This example asks at which pressure the lattice parameter c of LaAgO2 (R-3m) equals 17.9881 Å, to within 0.0100 Å. We answer it by calculations in CP2K with LDA. Calculations are available only at the following settings: 0, 2.5, 5 and 10 GPa.

At 0 GPa, the first calculation gives 18.0703 Å. The value so far is too high. Since pressure usually shortens the lattice parameters, the next setting should lie on the side this indicates, so we try 5 GPa. It gives 17.9057 Å.

A linear estimate from the last two runs puts the target at about 2.5 GPa. The nearest setting we can use is 2.5 GPa, and it gives 17.9826 Å. The result lies within the tolerance, so no further runs are needed.